Finding a target maximum atomic spin moment among crystals of space group P3m1

Question: which of these 10 crystals of space group P3m1 reaches a maximum atomic spin moment of 0.6 μB, within 0.1 μB? We answer it with LDA in GPAW with local orbitals, one candidate per run. The structures used here come from an earlier relaxation with rev-vdW-DF2, which is another method.

Earlier calculations give the density of states near the Fermi level of each candidate. The table lists them.

```
candidate  DOS within 0.2 eV of the Fermi level (states/eV per atom)
VPtSnSe6                                                         0.4
NbVSe2S2                                                         0.7
VGe2SbTe5                                                        0.5
ZrVPtSe6                                                         0.4
NbReTe4                                                          0.8
TiVPtSe6                                                         0.4
HfReTe4                                                          0.7
HfVPtSe6                                                         0.4
HfVSe2S2                                                         0.4
VSnSe2S2                                                         0.4
```

Among crystals of space group P3m1, the maximum atomic spin moment is mostly smaller where the density of states near the Fermi level is higher. This is known from earlier results. We choose candidates with it in mind.

First we calculate HfVSe2S2. Its maximum atomic spin moment is 1.1 μB. The result is too high. Next comes a crystal with a higher density of states near the Fermi level. We take NbVSe2S2 (0.7 states/eV per atom) and get 0.6 μB. This is the crystal we were looking for.